**Search for a target ionisation energy among films with (100) faces**

Among 11 films with (100) faces, we seek one with an ionisation energy of 5.30 eV within 0.10 eV. The ionisation energy is calculated for one candidate at a time with PBEsol in VASP.

The band gap of each candidate, known from earlier calculations, is listed below.

```
candidate        crystal structure                    film  band gap (eV)
SiGe2Sn(100)                Pmn2_1         8.2 Å, H-capped          1.062
TiGeO4(100)                 Pmn2_1                   8.7 Å          2.160
ZnCl2(100)                  Pna2_1                   6.4 Å          4.397
HfSnS4(100)                   P2_1                  18.6 Å          0.621
SiO2(100)                   rutile                   6.3 Å          4.653
VSbO4(100)                   I-4m2                   3.9 Å          2.429
Pb2SeS(100)                 Pmn2_1                   8.6 Å          1.005
In2Te5(100)                   I4/m                   8.0 Å          1.223
Mg2Zn3Te5(100)                Imm2                   6.6 Å          1.722
Cs2SnBrCl5(100)               I4mm                  14.8 Å          2.340
Ga3In3As5N(100)                  –  12 Å, N at the surface          0.615
```

For films with (100) faces, prior data suggest that the band gap and the ionisation energy rise together: a larger band gap mostly coincides with a higher ionisation energy. This relation is used to guide the search.

Calculation of the ionisation energy of VSbO4(100), the first candidate, gives 6.83 eV. With the result too high, Pb2SeS(100) is selected for its smaller band gap (1.005 eV). Its calculated value is 4.53 eV. A linear estimate places the target at a band gap of about 1.482 eV. Among the candidates still available, Mg2Zn3Te5(100) (1.722 eV) lies nearest and returns 5.38 eV. This crystal is therefore the one sought, and the search ends after three runs.